## Search among sheets that contain arsenic for a target ionisation energy

The aim was to find which of 9 sheets that contain arsenic had an ionisation energy of 5.16 eV, within 0.03 eV. The ionisation energy was calculated for one candidate at a time with LDA in CP2K. Earlier calculations had already given the band gap for every candidate, as shown in the following table.

| candidate | form | band gap (eV) |
|---|---|---|
| AsP | single layer | 0.44 |
| AlBAs2 | single layer | 1.54 |
| SbAsTe2Se | single layer | 0.34 |
| BAs | 3 layers | 0.62 |
| As2Te2S | 2 layers | 0.83 |
| Ga3As2N | single layer | 0.19 |
| BiAs3Te4Se2 | single layer | 0.67 |
| GeAsSe | 2 layers | 1.71 |
| SiAs | single layer | 1.71 |

Candidates were chosen using a trend seen in earlier results for sheets that contain arsenic, where a larger band gap mostly came with a higher ionisation energy.

The first candidate was AsP, with an ionisation energy of 4.48 eV.

Being too low, this pointed to a crystal with a larger band gap. The choice was AlBAs2, with 1.54 eV, and it gave 5.17 eV.

The search ended here, since this crystal was the one being looked for.